The question here is which of 9 crystals of space group P3m1 that contain germanium has an elastic constant C11 of 131 GPa, within 3 GPa. The elastic constant C11 is calculated with GFN1-xTB in tblite 0.8.0, one candidate at a time. The table below lists the mean nearest-neighbour distance of each candidate, taken from earlier calculations.

```
candidate,mean nearest-neighbour distance (Å)
Ge5PbC2,2.188
Si5Ge6Sn,2.467
SiGe7Sn4,2.555
Ge5Sn7,2.615
ZrSi3Ge3C,2.272
Si4Ge3Sn5,2.525
SiGe11,2.497
SiGe,2.457
GeC,2.003
```

For crystals of space group P3m1 that contain germanium, a larger mean nearest-neighbour distance mostly goes with a lower elastic constant C11, as earlier results show. We use this to choose among the candidates.

Starting with Ge5Sn7, we obtain 67 GPa. The value lies below the target, so the next candidate should have a smaller mean nearest-neighbour distance. We choose SiGe (2.457 Å) and obtain 131 GPa. With 131 GPa, SiGe reaches the target of 131 GPa, and we stop after two runs.